At which pressure does the effective electron mass of NaLaZr2O6 (Pmm2) come to 0.75 mₑ, within 0.01 mₑ? PBE calculations in VASP were used to find out. Only the settings 0, 3, 6 and 9 GPa were available for runs.

The search started at 6 GPa, which gave 0.80 mₑ. The result exceeded the target, and a single run did not show which way to go. A second run at 9 GPa gave 0.73 mₑ. The search was closed with no setting inside the tolerance. Results for 6 GPa and 9 GPa, which were neighbours in the available set, lay on either side of 0.75 mₑ. 9 GPa gave the closer value, 0.73 mₑ. A straight-line fit between them reached the target at approximately 8.1 GPa.